**Reaching a target uniaxial stress in Ba4ScTa2SbO12 (P4/mmm) through the strain along [110] under uniaxial stress**

Runs with SevenNet-0 in SevenNet 0.13.0 were used to locate the strain along [110] under uniaxial stress at which the uniaxial stress of Ba4ScTa2SbO12 (P4/mmm) equals 4.0 GPa to within 0.4 GPa. The set of possible settings is fixed: -2, -1, +1 and +2 %.

I started at -2 %, which gives -4.5 GPa.
So far the value is too low. The next setting follows from the fact that more stretching needs more tensile stress, which points to -1 %. Its result is -2.2 GPa.
A linear estimate from the last two points puts the target near +1.7 %. The closest setting that can be run is +2 %, and it gives 3.9 GPa.
That is within the tolerance, so the search stops here.